The aim is to find the biaxial strain in the (0001) plane at which ZrHfCN (R3m) has an in-plane stress of 8.18 GPa, to within 0.90 GPa. Each run uses PET-OMAD-S in UPET. Calculations are available only at -2, -1, +1 and +2 %.

Run one is made at -2 % and gives -9.60 GPa. The current result is too low, and more stretching needs more tensile stress. This points to +1 % as the next setting. The run there gives 4.39 GPa. The last two runs, joined by a straight line, meet the target near +1.8 %. Of the available settings, +2 % is closest. It gives 8.59 GPa. With the target at 8.18 GPa, the result falls within the tolerance. The search therefore stops.